Using PBEsol in VASP, we searched for the pressure at which the Fermi velocity of TaNbCN (P3m1) came to 4.642 ×10⁵ m/s, within 0.007 ×10⁵ m/s. We were able to run the calculations at 0, 2.5, 5 and 7.5 GPa and at no other settings.

The first run, at 0 GPa, gave 4.626 ×10⁵ m/s.

With the first result too low at the outermost setting, only one direction was left to search. I then ran 5 GPa, and it gave 4.699 ×10⁵ m/s.

The target lay between the results at 0 GPa and 5 GPa, so the next run was at 2.5 GPa, between the two. It gave 4.663 ×10⁵ m/s.

In the end no available setting worked. The target, 4.642 ×10⁵ m/s, was between the values from 0 GPa and 2.5 GPa, and both missed the tolerance. The best of these was 0 GPa at 4.626 ×10⁵ m/s. A linear fit between the two results suggested about 1.1 GPa.